Using VASP with PBEsol, we search for the pressure that gives CoMo2 (fluorite) a mean nearest-neighbour distance of 2.4410 Å, accepting any result within 0.0020 Å of this value. The setup permits computations at 0, 4, 8 and 16 GPa, and no further settings are included in the series.

A first calculation at 0 GPa gives a value of 2.4542 Å.

As the current result is too high and pressure usually brings the atoms closer together, the search continues on the side this indicates, with 8 GPa. That run gives 2.4278 Å.

A linear estimate based on the two latest runs puts the target near 4.0 GPa. Running at 4 GPa, the nearest available setting, we obtain 2.4405 Å.

That is close enough to the target, so the search stops at this point, having taken three runs.